Finding a crystal with the wanted electron affinity among films with (11-20) faces

I was looking for one among 13 films with (11-20) faces with an electron affinity of 3.635 eV, to within 0.100 eV. Each candidate was calculated in turn in the unnamed plane-wave code using r2SCAN.

Earlier calculations had given the band gap for every candidate, listed below.

| candidate | crystal structure | film | band gap (eV) |
|---|---|---|---|
| Cd5TeSeS3(11-20) | R3m | 8.5 Å | 1.802 |
| KYS2(11-20) | R-3m | 4.1 Å | 3.550 |
| YAlInN3(11-20) | P3m1 | 9.7 Å | 0.831 |
| Al3InN4(11-20) | P3m1 | 4.8 Å | 1.437 |
| BaSr2PbO4(11-20) | – | 8 Å, Pb at the surface | 3.095 |
| HfCdO3(11-20) | R3c | 5.5 Å | 2.519 |
| GaInSbN(11-20) | R3m | 7.7 Å | 0.189 |
| SnPbTeS(11-20) | R3m | 8.8 Å | 1.139 |
| Ga2CO(11-20) | R3m | 9.9 Å | 0.205 |
| AlGa2InSb4(11-20) | R3m | 6.6 Å | 0.307 |
| AlIn4Sb3As2(11-20) | R3m | 6.8 Å | 0.528 |
| KCaCO3F(11-20) | P-6m2 | 5.2 Å | 4.692 |
| CsCd4P3(11-20) | R-3m | 6.5 Å | 0.540 |

I relied on a trend seen in earlier results for films with (11-20) faces: a larger band gap mostly came with a smaller electron affinity. The first candidate was Ga2CO(11-20), and its electron affinity came out as 4.377 eV. Since the value was too high, I went for SnPbTeS(11-20), with a larger band gap of 1.139 eV. It came out at 3.482 eV. The last two points, on a straight line, pointed to a band gap of about 0.979 eV. Among the remaining crystals, YAlInN3(11-20) with 0.831 eV was closest. It gave 3.025 eV. The step to YAlInN3(11-20) led away from the target, against expectation, so the band gap did not tell the whole story. The search continued. Since the value was too low, I went for AlGa2InSb4(11-20), with a smaller band gap of 0.307 eV. It came out at 4.597 eV. A straight line through the last two results put the target at a band gap of about 0.628 eV. Of the crystals left, CsCd4P3(11-20) came nearest (0.540 eV), and it gave 3.666 eV. With this crystal inside the tolerance, the search was complete after five runs.